The question addressed here is what biaxial strain in its plane gives ReMoSe4 (single layer) a density of states near the Fermi level of 0.465 states/eV per atom, within 0.009 states/eV per atom. It is answered by a sequence of WC calculations in PySCF. All structures used here were previously relaxed with PBEsol. Calculations are available only at the following settings: 0, +1, +2 and +3 %.

At 0 %, the initial calculation yields 0.416 states/eV per atom. At the extreme setting used first, the value was too low. This leaves only the settings on one side to be tried. The run at +2 % gives 0.492 states/eV per atom. The straight line defined by the last two runs meets the target at approximately +1.3 %. The next run is therefore made at +1 %, the nearest available setting, giving 0.447 states/eV per atom. The target of 0.465 states/eV per atom is not reached within the tolerance at any available setting. It falls between the values obtained at +1 % and +2 %, which are neighbours in the list of settings. The setting +1 % gives the nearest value, 0.447 states/eV per atom, and linear interpolation suggests about +1.4 % for the target.